Here is how I looked for the biaxial strain in the (100) plane that brings the mean nearest-neighbour distance of Al4CoNi3 (Pmmm) to 2.473 Å, within 0.001 Å. All runs used PBEsol in CP2K. Keep in mind that the calculations can only be done at -1, 0, +1 and +2 %.

The run at 0 % came first, with 2.467 Å. With the current value too low, and given that stretching a crystal usually moves its atoms apart, the sensible next step was +2 %. It produced 2.483 Å. Going by a straight line through the last two points, about +0.7 % should hit the target. The nearest setting, +1 %, gave 2.474 Å. Since that falls inside the tolerance, no further runs were needed. In total it took three runs.